This search looks for the biaxial strain in the (100) plane that gives CuAu7 (C2/m) a mean nearest-neighbour distance of 2.8488 Å, with a tolerance of 0.0020 Å. All runs use MACE-MPA-0 in MACE 0.3.16. The available settings are limited to 0, +1, +2 and +3 %.

At 0 %, the first result is 2.8558 Å. The starting setting lay at the limit of the range, and its value exceeded the target. All remaining candidates lay on one side of it. +2 % was tried next and gave 2.8343 Å. A straight line through the last two runs reaches the target at about +0.7 %. The nearest available setting, +1 %, gives 2.8488 Å. This meets the target of 2.8488 Å within the tolerance, and the search stops after three runs.